**Search over biaxial strain in the (11-20) plane for a chosen volume per atom of Cd6Te2SeS3 (P3m1)**

Calculations with Stillinger-Weber in LAMMPS were used to find at which biaxial strain in the (11-20) plane the volume per atom of Cd6Te2SeS3 (P3m1) came to 28.87 Å³, within 0.06 Å³. Only the settings 0, +1, +2 and +3 % were open to calculation.

The run at +1 % came first and gave 28.47 Å³. It was known that stretching a crystal usually gives it more volume. As the value was too low, +2 % was chosen next, and it gave 28.84 Å³. This lay within the tolerance, and no further settings were tried.